For SiGe4SnN8 (C2/m), the biaxial strain in the (010) plane that gives a mean nearest-neighbour distance of 1.9360 Å, within 0.0020 Å, is sought here with PBE in GPAW. Calculations can be carried out only at the following settings: -1.2, 0, +1.2 and +2.4 %.

A first run at +1.2 % yields 1.9601 Å.

So far the result is too high, and stretching a crystal usually moves its atoms apart. This points to 0 % as the next setting, which yields 1.9485 Å.

Using a straight line through the last two runs, the estimate is about -1.3 %. The nearest setting, -1.2 %, yields 1.9367 Å.

The search is complete, since this value is within the tolerance.